Setting the band gap of InTeI (single layer) by adjusting the strain along a shortest lattice vector under uniaxial stress

The question here is at which strain along a shortest lattice vector under uniaxial stress the band gap of InTeI (single layer) reaches 1.86 eV, to within 0.01 eV. We answer it with PBE calculations in VASP. The runs are restricted to 0, +0.75, +1.5 and +3 %. No other settings can be used.

We start at 0 %, which gives 1.97 eV. The first run used the setting at one end of the range, and its value came out too high. That leaves only the settings on one side, so +1.5 % is tried next. It gives 1.92 eV. From a straight line through the last two runs, the target should lie near +3.30 %. A run at +3 %, the nearest setting on offer, gives 1.86 eV. That is close enough to the target of 1.86 eV, and the search stops after three runs.